### Adjusting biaxial strain in the (100) plane to reach a target density for LaNdCo10 (Pmmm)

At which biaxial strain in the (100) plane does the density of LaNdCo10 (Pmmm) reach 8.431 g/cm³, within 0.009 g/cm³? I answer this with MACE-MPA-0 calculations in MACE 0.3.16. Runs are possible at -1.5, -1, -0.5 and 0 %, and at no settings outside this list.

The first run, at −1.5 %, gives 8.496 g/cm³. The value so far is too high. Since stretching a crystal usually lowers its density, I moved to −1 %, which gave 8.449 g/cm³.

Moving the same way again, I run at 0 %, since the last step did not go far enough. The result is 8.357 g/cm³. The results at −1 % and 0 % bracket the target. A run at −0.5 %, in between, gives 8.403 g/cm³. Neither −1 % nor −0.5 % is close enough, although the target of 8.431 g/cm³ lies between their results and no setting sits between them. The better of the two is −1 % at 8.449 g/cm³. Drawing a straight line between the two results, I estimate about −0.80 %.

The following table gives the complete sequence of runs, in the order I ran them.

| strain (%) | density (g/cm³) |
|---|---|
| −1.5 | 8.496 |
| −1 | 8.449 |
| 0 | 8.357 |
| −0.5 | 8.403 |